The aim is a maximum zone-centre phonon frequency without LO shift of 619.0 cm⁻¹ for Sc2InN3 (P-3m1), within 2.0 cm⁻¹, and the setting to vary is the biaxial strain in the (10-10) plane. Each run is a PBEsol calculation in the unnamed code. For this question I work with the settings -2, -1, 0, +1 and +2 % only, because those are the ones at which a run can be done.

Starting at 0 %, I find 628.6 cm⁻¹. The value is too high. With only one run I cannot yet tell in which direction to move, so I make a second run at -2 %, which gives 649.7 cm⁻¹. A linear estimate based on the last two runs points to about +0.9 %. At +1 %, the nearest available setting, the result is 619.4 cm⁻¹. This is near enough to 619.0 cm⁻¹, and the search is finished.